Which of 12 crystals that contain germanium has an effective electron mass of 0.70 mₑ, within 0.02 mₑ? To find out, we calculate the effective electron mass with PBEsol in VASP 6.6.1, one candidate at a time. From previous calculations, the candidates have these values of minimum direct gap:

| candidate | minimum direct gap (eV) |
|---|---|
| ZrSi4GeN8 (F-43m) | 3.140 |
| CaGeS2 (R-3m) | 1.505 |
| Sc2Ge2Te5 (P-3m1) | 0.731 |
| GePbSeS (Pmc2_1) | 0.905 |
| SiGe2CN4O2 (P1) | 3.881 |
| Hf3GeO8 (C2) | 4.636 |
| SiGeSnN4 (Cm) | 1.107 |
| ZrSiGeO6 (P2) | 4.682 |
| ZrGeO4 (C2/m) | 3.745 |
| CdGeO3 (R-3c) | 1.082 |
| AlAgGe2O6 (R-3) | 1.967 |
| SiGe2SnO8 (P2/m) | 1.718 |

Past results for crystals that contain germanium point the way, since a larger minimum direct gap in these crystals has mostly come with a larger effective electron mass.

1. The search begins with SiGeSnN4, giving 0.28 mₑ.
2. Since the value falls short, we look for a larger minimum direct gap and choose Hf3GeO8, with 4.636 eV. Its result is 0.71 mₑ.

This crystal fits the target of 0.70 mₑ, and the search ends here.